The question was at which biaxial strain in the (0001) plane the volume per atom of Zn2PCl (P3m1) would reach 22.51 Å³, within 0.03 Å³, and we answered it with SevenNet-l3i5+D3(BJ) calculations in SevenNet 0.13.0. Only the settings 0, +1, +2 and +3 % are admissible for the calculations.

To begin with we ran at +2 %, and the result was 23.02 Å³. At this point the value was too high. We knew that stretching a crystal usually gives it more volume, so we moved to 0 %, which gave 22.53 Å³. That fell inside the tolerance, and we were done after two runs.